Calculations with r2SCAN in VASP 6.6.1 are used to find the biaxial strain in the (0001) plane at which PdS (NiAs type) has a volume per atom of 16.170 Å³, to within 0.030 Å³. No settings other than -2, -1, 0, +1 and +2 % were considered in the runs.

The search is started at 0 %, which gives 16.253 Å³. It is known that stretching a crystal usually gives it more volume. As the current value is too high, -2 % is run next and gives 15.978 Å³. Linear estimation from the last two results gives about -0.6 %. At -1 %, the nearest setting available, 16.111 Å³ is obtained. No setting meets the target. The neighbouring settings -1 % and 0 % give results on either side of 16.170 Å³, but neither lies within the tolerance. The closer of the two is -1 %, with 16.111 Å³. Linear interpolation between them reaches the target at about -0.6 %.